### Matching a target volume per atom within a set of crystals that contain molybdenum

Among 15 crystals that contain molybdenum, one with a volume per atom of 21.8 Å³, within 0.2 Å³, is to be found. Candidates are calculated one at a time with PET-MAD-S 1.6+D3(BJ) in UPET. For guidance, the already known mean atomic mass of every candidate is tabulated below.

| candidate | structure | mean atomic mass (u) |
|---|---|---|
| WMoS4 | C2/m | 68.0 |
| MoSe2 | P6_3/mmc | 84.6 |
| Mo2SeS3 | P3m1 | 61.2 |
| TaVMo2O11 | R3m | 40.0 |
| Mo2TeSeS2 | P3m1 | 77.1 |
| WMoS4 | Cm | 68.0 |
| WMoSe2S2 | P3m1 | 83.6 |
| MoSeS | P-3m1 | 69.0 |
| Ba2CaMoO6 | Fm-3m | 50.7 |
| W3MoS8 | Cm | 75.3 |
| Mo2TeS3 | Imm2 | 69.3 |
| W3MoO8 | Imm2 | 64.6 |
| Mo2SeS3 | P-3m1 | 61.2 |
| Mo2TeSe3 | Imm2 | 92.7 |
| MoAsF | R3m | 63.3 |

Previous results for crystals that contain molybdenum indicate that a higher mean atomic mass mostly comes with a larger volume per atom. Candidates were chosen with this in mind. First candidate: Mo2SeS3 (P3m1). Result: 18.5 Å³. Below target, so the next candidate has a higher mean atomic mass: Mo2TeSeS2 at 77.1 u, giving 20.1 Å³. The value lies below the target. A higher mean atomic mass is therefore sought, and MoSe2, at 84.6 u, gives 20.7 Å³. Too low. Next comes Mo2TeSe3, whose mean atomic mass is higher (92.7 u). Result: 21.9 Å³. The crystal sought has been found.